Among 8 bismuth-doped crystals, the one with a substitution energy of 2.64 eV, within 0.06 eV, was sought. The substitution energy was calculated for one candidate at a time with HSE06 in the unnamed code. Values of the change in volume per atom, obtained in earlier calculations, are available for all candidates and are listed below.

| candidate | crystal structure | defect | change in volume (%) |
|---|---|---|---|
| Ti2Sn | P6_3/mmc | Bi-doped, cell of 36 atoms | 0.50 |
| CdSiP2 | I-42d | Bi-doped, cell of 40 atoms | 1.29 |
| In4CuAg3Te8 | P-4 | Bi-doped, cell of 32 atoms | 0.27 |
| Ga2TeS2 | I4_1md | Bi-doped, cell of 40 atoms | 0.14 |
| Al | fcc | Bi-doped, cell of 36 atoms | 3.28 |
| TaGe2 | P6_222 | Bi-doped, cell of 27 atoms | 2.68 |
| ZrCo2Si2 | I4/mmm | Bi-doped, cell of 25 atoms | 2.51 |
| Ga4SnSb2Te | I-42m | Bi-doped, cell of 32 atoms | 0.16 |

Among bismuth-doped crystals, a larger change in volume per atom has been found in earlier results to go mostly with a higher substitution energy, and the choice of candidates was guided accordingly.

1. A value of 1.15 eV was obtained for the first candidate, Bi-doped Ga4SnSb2Te.
2. This result is too low, so a candidate with a larger change in volume per atom was taken next: Bi-doped CdSiP2, with a change in volume per atom of 1.29 %. It gave 2.65 eV.

This crystal was therefore identified as the one sought, after two runs.